Searching films that contain sulfur for a given ionisation energy

Problem: 12 films that contain sulfur are candidates for an ionisation energy of 5.97 eV, within 0.09 eV. We calculate them one by one with MS2 in VASP 6.6.1. A separate method, PBEsol, was used to relax the structures first. Below, band gap for each candidate, taken from earlier calculations.

```
candidate,crystal structure,film,band gap (eV)
K4TeC4S3N4(010),–,"13 Å, Te at the surface",4.04
GePbSeS(100),Pmn2_1,8.0 Å,1.07
KLiZnS2(100),I-4m2,5.9 Å,1.63
KCSN(010),–,"13 Å, S at the surface",4.61
Si5S2O8(001),–,"9 Å, S at the surface",3.36
MgS(001),rock salt,5.2 Å,3.81
SiS2(110),I-42d,13.3 Å,2.77
Zr3S2O4(100),–,"8 Å, S at the surface",1.70
Pb5SeS4(11-20),R-3m,8.4 Å,1.39
RuS2(110),Pa-3,7.9 Å,0.36
Sn2SeS(11-20),R-3m,8.3 Å,0.82
Cd3Se2S(10-10),–,"11 Å, S at the surface",1.59
```

Earlier results for films that contain sulfur show that a larger band gap mostly goes with a higher ionisation energy. This guides the choice. Candidate 1 is Pb5SeS4(11-20), which gives 4.71 eV. This is too low, so a crystal with a larger band gap comes next: Si5S2O8(001), with a band gap of 3.36 eV. It gives 7.31 eV. By a straight line through the last two points, the target needs a band gap near 2.34 eV. SiS2(110), with 2.77 eV, is closest among the rest and yields 6.97 eV. The result is above the target, so we move to a smaller band gap and take Cd3Se2S(10-10), at 1.59 eV. Result: 5.99 eV. Cd3Se2S(10-10) meets the target with 5.99 eV, after four runs.